### A target lattice parameter a among crystals of the NiAs type

The aim of this search is to find which of 12 crystals of the NiAs type has a lattice parameter a of 3.013 Å, within 0.050 Å. The lattice parameter a is calculated with MACE-MPA-0 in MACE 0.3.16 for one candidate at a time. The following table gives the mean atomic mass of each candidate, which is known beforehand.

```
candidate  mean atomic mass (u)
CoAs                         67
PtSb                        158
PtB                         103
ZrSe                         85
HfN                          96
RuAs                         88
NiPd                         83
TiTe                         88
MoSb                        109
NbSe                         86
CrGe                         62
TiN                          31
```

Earlier results for crystals of the NiAs type indicate that a higher mean atomic mass mostly goes together with a larger lattice parameter a. The choice of candidates was based on this.

The first candidate is RuAs, and its lattice parameter a comes out as 3.600 Å.

Since the result lies above the target, the next candidate should have a lower mean atomic mass. This is CrGe, with 62 u, and its calculation gives 3.010 Å.

The result agrees with the target of 3.013 Å within the tolerance, and the search among the crystals ends here.